Selecting a crystal with a set volume per atom from crystals of two elements

The search covers 14 crystals of two elements and looks for a volume per atom of 26.2 Å³ within 0.7 Å³. Each candidate is calculated in turn with rev-vdW-DF2 in VASP.

The following table gives the mean atomic mass of every candidate, known in advance.

```
candidate         mean atomic mass (u)
InS (P-6m2)                      73.44
Zr3Te4 (R-3m)                   112.01
Mo3Sn (Pm-3n)                   101.64
As2O3 (Fd-3m)                    39.57
BeSe (NiAs type)                 43.99
CoRh (WC type)                   80.92
FeI2 (P-3m1)                    103.21
HfS2 (P2_1/m)                    80.87
W2O5 (Cmmm)                      63.95
CeTe3 (Cmcm)                    130.73
CuTe (Pmmn)                      95.57
TiTe2 (Pa-3)                    101.02
Ge7Sn (Amm2)                     78.39
FeSe (Cmme)                      67.41
```

The choice is guided by earlier results for crystals of two elements: a higher mean atomic mass there mostly comes with a larger volume per atom.

The search starts with CeTe3, whose volume per atom comes out as 30.8 Å³.

The result lies above the target, so the search moves to a lower mean atomic mass. FeI2, at 103.21 u, gives 30.4 Å³.

To lower the result, CoRh is tried, with a lower mean atomic mass of 80.92 u. It gives 12.5 Å³.

From a straight line through the last two runs, the target lies near a mean atomic mass of 97.98 u. CuTe (95.57 u) is nearest among the rest and gives 22.7 Å³.

A straight line through the last two results puts the target at a mean atomic mass of about 100.60 u. Of the remaining candidates, TiTe2 comes nearest (101.02 u) and gives 26.3 Å³.

The crystal therefore meets the target 26.2 Å³, which completes the search.